Finding the strain along [001] under uniaxial stress that gives Al4Ga3InN8 (Cm) a target minimum direct gap

For Al4Ga3InN8 (Cm), find the strain along [001] under uniaxial stress that gives a minimum direct gap of 2.15 eV, within 0.01 eV. Method PBEsol, program SIESTA. Before these runs, each structure was relaxed with r2SCAN. Only 0, +0.5, +1 and +1.5 % are available as settings.

Start at 0 %, giving 2.21 eV. With the first run at an end of the range and its value too high, only one direction is left. Running +1 % gives 2.15 eV. That meets the target of 2.15 eV within tolerance after two runs. Search complete.